The question here is which of 11 crystals that contain indium has a density of states near the Fermi level of 0.120 states/eV per atom, within 0.010 states/eV per atom. The density of states near the Fermi level is calculated for one candidate at a time with PBE+D3 in VASP 6.6.1.

The following table gives the volume per atom of the candidates, taken from calculations made earlier.

```
candidate     structure  volume per atom (Å³)
Sr3In             Fm-3m                  39.6
InAu          CsCl type                  20.7
AgInTe2             R3m                  33.7
AlIn2SbN2          Imm2                  19.1
InAu             P4/mmm                  20.8
InAu          rock salt                  22.5
InBP2              P3m1                  18.0
In2Au      antifluorite                  23.9
InTe          rock salt                  30.3
InAu               Cmmm                  20.9
InBP2               R3m                  18.2
```

For crystals that contain indium, a larger volume per atom has mostly been found together with a higher density of states near the Fermi level in earlier results. The search uses this to decide which candidate to calculate next.

1. Starting the search, Sr3In is calculated first and gives 0.777 states/eV per atom.
2. With the last result too high, InBP2 (P3m1) is chosen next for its smaller volume per atom of 18.0 Å³. Its calculation gives 0.118 states/eV per atom.

The result matches the target of 0.120 states/eV per atom within the tolerance, so the search stops with this crystal.